The aim is the biaxial strain in the (11-20) plane giving CdO (wurtzite) a mean nearest-neighbour distance of 2.1829 Å, within 0.0007 Å, found by PBEsol calculations in VASP 6.6.1. Values exist only at -2, -1, 0, +1 and +2 %, with no intermediate settings.

A first calculation at 0 % yields 2.1922 Å. The value so far is too high. Since stretching a crystal usually moves its atoms apart, the next run uses -1 %, which gives 2.1875 Å.

A linear estimate places the target at about -2.0 %. The run at the nearest setting, -2 %, yields 2.1831 Å. As this lies within the tolerance, no further runs are needed. The search took three runs.